This search finds the pressure that brings the volume per atom of PtBi (NiAs type) to 24.015 Å³, with a tolerance of 0.050 Å³. All runs were done with rev-vdW-DF2 in CP2K. Keep in mind that the calculations are available at 0, 1.5, 3 and 4.5 GPa and at no other settings.

A first calculation at 1.5 GPa returns 23.696 Å³.

The current value is too low, and pressure lowers the volume per atom. This points to 0 GPa as the next setting. The run gives 24.018 Å³.

That result is close enough to the target, and the search ends.